Searching crystals that contain zinc for a given formation energy

This section looks for one among 10 crystals that contain zinc with a formation energy of -0.9417 eV/atom, within 0.0800 eV/atom. Candidates are calculated one at a time with MACE-MPA-0 in MACE 0.3.16. For each candidate, the mean nearest-neighbour distance is already known from earlier calculations. The following table gives these values.

\begin{tabular}{lrr}
\hline
candidate & structure & mean nearest-neighbour distance (Å) \\
\hline
ZnPb2Se2S & I-4m2 & 2.700 \\
KZn4PO3 & P-6m2 & 2.114 \\
MgZn5S6 & R3 & 2.367 \\
LiZnN & half-Heusler & 2.125 \\
HfTiZn2O6 & C2/m & 1.963 \\
ZnCd2SnO4 & Pmm2 & 2.097 \\
ZnBeO2 & Cm & 1.744 \\
Zn3HgS4 & Cm & 2.386 \\
ZnSiBi2 & R3m & 2.703 \\
ZnBeCd2Se4 & Pm & 2.421 \\
\hline
\end{tabular}

Earlier results for crystals that contain zinc show that those with a larger mean nearest-neighbour distance mostly have a higher formation energy. This guides the choice.

1. ZnBeCd2Se4 is the first candidate. Its formation energy is -0.6204 eV/atom.
2. This is too high. So the next candidate should have a smaller mean nearest-neighbour distance. It is MgZn5S6, with a mean nearest-neighbour distance of 2.367 Å. It gives -0.9104 eV/atom.

The value is close enough to -0.9417 eV/atom. This crystal is therefore the answer.